Calculations with r2SCAN, performed in GPAW, are used to find the biaxial strain in its plane that brings the electron affinity of AlCl3 (single layer) to 1.92 eV within 0.01 eV. The settings accessible to the calculations are restricted to -2, -1, 0, +1 and +2 %.

A first run at +1 % gives 2.08 eV. This value is too high. Since a single run does not show in which direction the setting must be changed, a second calculation is performed at -1 %, which gives 1.98 eV.

Assuming a linear dependence between the last two points, the target would be reached at about -2.2 %. At -2 %, the nearest setting available, 1.93 eV is obtained. The target value, 1.92 eV, is thus reached within the tolerance, and the search was stopped.